**Selecting from crystals of four elements by longitudinal speed of sound**

Among 12 crystals of four elements, one with a longitudinal speed of sound of 5.05 km/s within 0.10 km/s is sought. r2SCAN calculations in the unnamed plane-wave code, one candidate at a time. Below are the volumes per atom of all candidates, as calculated earlier.

| candidate | structure | volume per atom (Å³) |
|---|---|---|
| BeCd2Se2S | I-4m2 | 23.444 |
| FeCoNi4Pt3 | Cm | 12.497 |
| FeCoRuGe | P3m1 | 12.487 |
| LaGa2Ag3O6 | C2/m | 13.958 |
| Mg3TeSeS | P3m1 | 27.339 |
| AlIn3Sb3N | P3m1 | 28.478 |
| Sn4TeSeS6 | R3m | 25.455 |
| NbW2CN2 | P-6m2 | 10.450 |
| Cd5HgSe3S3 | P3m1 | 27.183 |
| V2Mo2Si7Ge | Cm | 13.201 |
| MgCd3Se2S2 | Cmm2 | 26.372 |
| Hf2TiCN2 | P3m1 | 11.238 |

In earlier results for crystals of four elements, volumes per atom and longitudinal speeds of sound mostly move in opposite directions: a larger volume per atom usually means a lower longitudinal speed of sound. This guides the choice. First candidate: Cd5HgSe3S3, 3.70 km/s. Since the result falls short, the next pick has a smaller volume per atom: BeCd2Se2S at 23.444 Å³, yielding 4.31 km/s. Since the target is undershot, the next candidate is V2Mo2Si7Ge, whose volume per atom is smaller at 13.201 Å³, and it returns 8.32 km/s. The result is too high, which points to a larger volume per atom. The next candidate is therefore LaGa2Ag3O6, with a volume per atom of 13.958 Å³, and it gives 5.05 km/s. Close enough to 5.05 km/s, so this is the crystal sought.